### Tuning the volume per atom of GaSe (P-6m2) by biaxial strain in the (0001) plane

Task: find the biaxial strain in the (0001) plane at which the volume per atom of GaSe (P-6m2) reaches 26.10 Å³, within 0.06 Å³. Calculations with SevenNet-0+D3(BJ) in SevenNet answer this. The available settings are 0, +1.2, +2.4 and +3.6 %, and nothing in between can be run.

At +1.2 %, the first result is 25.24 Å³. So far the result is too low, and stretching a crystal usually gives it more volume. That points to +2.4 %, which gives 25.67 Å³. By a linear estimate, the target lies near +3.6 %. The next run uses the nearest setting, +3.6 %, and returns 26.09 Å³. Close enough to 26.10 Å³. The search stops after three runs.

Every run mentioned so far is collected in the following table, first to last.

| strain (%) | volume per atom (Å³) |
|---|---|
| 1.2 | 25.24 |
| 2.4 | 25.67 |
| 3.6 | 26.09 |